**Searching crystals of space group Pmn2_1 for a crystal with the shear modulus I need**

The search covers 14 crystals of space group Pmn2_1, looking for a shear modulus of 75 GPa within 5 GPa, and each candidate is calculated individually with PET-OMat-S in UPET.

The candidates and their mean nearest-neighbour distances, as obtained in earlier calculations, are as follows:

| candidate | mean nearest-neighbour distance (Å) |
|---|---|
| MgAg2SiS4 | 2.282 |
| GaNi2As | 2.368 |
| SiCN2 | 1.549 |
| TaVCN | 2.146 |
| NiMoSi2 | 2.386 |
| Ti2CoAuP2 | 2.421 |
| Pd2GePb | 2.642 |
| AuRuGe2 | 2.513 |
| Fe3NiP2 | 2.201 |
| ScTaGa2 | 2.613 |
| ZrTiN | 2.159 |
| AlNiPtAs | 2.461 |
| TiWN | 2.084 |
| FeTeS | 2.370 |

Since earlier results for crystals of space group Pmn2_1 show that a larger mean nearest-neighbour distance mostly comes with a lower shear modulus, that relation is used to decide which candidate to try.

1. The search begins with Pd2GePb, for which the shear modulus is 27 GPa.
2. The value falls short, so the next choice is NiMoSi2, whose mean nearest-neighbour distance of 2.386 Å is smaller. Its result is 76 GPa.

This is the one we were after, which ends the search after two runs.